## GaInCu2O4 (P-3m1): finding the strain along [0001] under uniaxial stress that gives a chosen minimum direct gap

For GaInCu2O4 (P-3m1) I wanted the strain along [0001] under uniaxial stress at which the minimum direct gap reaches 1.13 eV, within 0.01 eV. I searched for it with PBEsol calculations in Quantum ESPRESSO. Runs can be done at -2, -1, 0, +1 and +2 % and at no other setting.

My first run was at 0 %. It gave 1.01 eV.

The result lies below the target, but one run says nothing about the direction, so I added a run at +1 %. That gave 0.95 eV.

A linear estimate from the last two runs points to about -2.0 %. I used -2 %, the closest available setting, and it gave 1.13 eV.

Since this lies within the tolerance, no further runs were needed. The search took three runs in total.